## Finding the pressure at which CoNi2RuSi8 (Cmmm) has a desired lattice parameter a

This study addressed the pressure required for a lattice parameter a of 7.59 Å in CoNi2RuSi8 (Cmmm), within 0.01 Å. The lattice parameter a was calculated with PET-OMAD-S using UPET 0.3.1. Only the settings 0, 4, 8 and 12 GPa were available for the calculations.

The first run, at 12 GPa, gave 7.54 Å. It is known that pressure usually shortens the lattice parameters. As the current value was too low, 8 GPa was tried next and yielded 7.59 Å. The target of 7.59 Å was thus met within the tolerance, and no further runs were made.